This entry identifies which of 12 crystals that contain zinc has a longitudinal speed of sound of 5.78 km/s, within 0.20 km/s. It calculates the longitudinal speed of sound for one candidate at a time with HISS in the unnamed plane-wave code.

The following table gives the mean nearest-neighbour distance of each candidate from earlier calculations.

| candidate | structure | mean nearest-neighbour distance (Å) |
|---|---|---|
| MgZnS2 | P3m1 | 2.363 |
| Zn2AlAgTe4 | I-42m | 2.646 |
| Mg3ZnSi2 | Pn-3m | 2.696 |
| Zn3In3AsP2Te3 | Cm | 2.483 |
| Zn2Si | antifluorite | 2.544 |
| HfZn2SiO6 | R3 | 1.850 |
| Zn2AlAuTe4 | I-42m | 2.640 |
| Zn2SeO | P-4m2 | 2.170 |
| Zn2SiSnO6 | R3 | 1.849 |
| TiZn2GeO6 | R3 | 1.885 |
| Zn3In3As2PTe3 | Cm | 2.501 |
| ZnCd3Te4 | P3m1 | 2.758 |

Among crystals that contain zinc, a larger mean nearest-neighbour distance mostly goes with a lower longitudinal speed of sound, according to earlier results. The search uses this to choose candidates.

The first candidate is ZnCd3Te4. Its longitudinal speed of sound is 3.43 km/s. That is too low, so the next candidate has a smaller mean nearest-neighbour distance: MgZnS2, with a mean nearest-neighbour distance of 2.363 Å. It gives 5.92 km/s. With this match, the search concludes after two runs.